Among 12 crystals of three elements, we are looking for one whose Young's modulus is 79 GPa, to within 10 GPa. Each candidate is calculated in turn with GFN1-xTB in tblite.

The table below gives the volume per atom for each candidate, taken from earlier calculations.

| candidate | volume per atom (Å³) |
|---|---|
| IrRu3O8 (Cmmm) | 10.79 |
| Ti4VC5 (R-3m) | 9.43 |
| SiGe4Sn (P3m1) | 25.12 |
| MgAg6Cl8 (Fm-3m) | 22.17 |
| B5P4N (R3m) | 10.79 |
| HfV3C4 (C2/m) | 9.33 |
| Al4GaAs5 (Cm) | 22.10 |
| AlGa2P3 (Imm2) | 22.10 |
| GeSnC8 (R3m) | 8.37 |
| In5As2P3 (Imm2) | 27.12 |
| Al4AsP3 (Amm2) | 21.45 |
| B5P4N (Cm) | 10.62 |

Among crystals of three elements, a larger volume per atom usually goes with a lower Young's modulus, according to earlier results. This helps us decide which candidate to try next. First up is MgAg6Cl8. Its Young's modulus is 36 GPa. That is too low, so next we take a crystal with a smaller volume per atom: Al4GaAs5, whose volume per atom is 22.10 Å³. It gives 74 GPa. This is the crystal we were looking for.